The question was which of 9 films with (010) faces has an ionisation energy of 6.0 eV, within 0.1 eV. The ionisation energy was calculated with PBE in VASP, for one candidate at a time. From earlier calculations, the following values of band gap are available for the candidates:

```
candidate        crystal structure             film  band gap (eV)
GaIn2SbAs2(010)               Imm2           19.6 Å           0.22
SiGe(010)                       Cm  7.9 Å, H-capped           1.18
SiGeO4(010)                 P2_1/c           10.9 Å           2.74
Li4SiGeS6(010)                  Cm           17.7 Å           2.36
Na2S(010)                     Pnma            8.6 Å           1.88
Sc2AlInN4(010)                C2/m            7.9 Å           0.63
Sc2AlIn2N5(010)               Imm2            6.9 Å           0.87
In3SbAsP(010)                 Imm2            4.4 Å           0.96
ZrSiN2O(010)                    Cc            8.6 Å           2.48
```

Earlier results for films with (010) faces show that those with a larger band gap mostly have a higher ionisation energy, and this was used to guide the choice of candidates.

The first candidate taken was Sc2AlIn2N5(010), and its ionisation energy came out as 4.2 eV. Too low a result was obtained, and the next candidate, Na2S(010), was picked for its larger band gap of 1.88 eV. Its result is 4.0 eV. For Na2S(010), the result went the wrong way, which shows that the band gap does not decide everything. The search was continued from there. To bring the result up, SiGeO4(010) was taken next, as its band gap of 2.74 eV is larger. It gave 8.3 eV. A linear estimate from the last two results places the target at a band gap of about 2.28 eV. The nearest remaining candidate is Li4SiGeS6(010), at 2.36 eV, which gave 6.0 eV. With this value the target of 6.0 eV is reached within the tolerance, and this crystal was taken as the answer after four runs.